For AlGa2InSb4 (R3m), the question is which biaxial strain in the (0001) plane gives a volume per atom of 29.95 Å³ within 0.10 Å³. It is answered with r2SCAN calculations, run in VASP. Only the settings -3, -1.5, 0, +1.5 and +3 % are available for runs.

The first run, at 0 %, gives 30.58 Å³.

It is known that stretching a crystal usually gives it more volume. As the value obtained so far is too high, the search moves to -1.5 %, and the result there is 29.89 Å³.

This is close enough to the target to fall within the tolerance, and the search finishes with two runs.